Calculations at the PBEsol+U level in VASP are used here to find at which biaxial strain in the (001) plane the density of CdCu2SnO4 (C2/m) equals 6.292 g/cm³, within 0.010 g/cm³. We can run the calculations at -2, -1, 0, +1 and +2 %, and at no other settings.

Starting at 0 %, the calculation gives 6.339 g/cm³. The value so far is too high. Because stretching a crystal usually lowers its density, the next run uses +2 %, which gives 6.238 g/cm³. A straight line through the last two runs reaches the target at about +0.9 %. The nearest available setting is +1 %, which gives 6.287 g/cm³. This lies within the tolerance, so the search ends here.